Which of 9 crystals that contain phosphorus has a minimum direct gap of 0.98 eV, give or take 0.02 eV? To answer this, we calculate the minimum direct gap of one candidate after another, using revPBE+D3(BJ) in CP2K. Before starting, we gather the formation energy of each candidate from earlier calculations in the following table.

```
candidate	structure	formation energy (eV/atom)
Al3Ga2As3P2	Imm2	-0.40
SnPbAsP	R3m	0.15
SrHgPBr	Pmm2	-0.90
Ga4InAs3P2	R3m	-0.29
Al3B2As3P2	Imm2	-0.12
AlIn6P7	R3m	-0.19
Rb4ZnAsP	R3m	-0.34
K4ZnAsP	R3m	-0.38
Cs4ZnAsP	R3m	-0.32
```

Among crystals that contain phosphorus, earlier results show that the minimum direct gap is mostly smaller when the formation energy is higher, which gives us a sensible order in which to test the candidates.

We begin the search with K4ZnAsP, obtaining a minimum direct gap of 1.15 eV.

Because the value is above the target, we look for a higher formation energy and take AlIn6P7 (-0.19 eV/atom). Its result is 0.93 eV.

A straight line through the last two results puts the target at a formation energy of about -0.23 eV/atom. Nearest remaining: Ga4InAs3P2 (-0.29 eV/atom), which gives 0.65 eV.

The rule of thumb fails for Ga4InAs3P2, whose result lies further from the target than before. The formation energy alone does not settle the matter, and we carry on. Because the value is below the target, we look for a lower formation energy and take Rb4ZnAsP (-0.34 eV/atom). Its result is 0.98 eV.

This matches the target of 0.98 eV, so the search stops after four runs.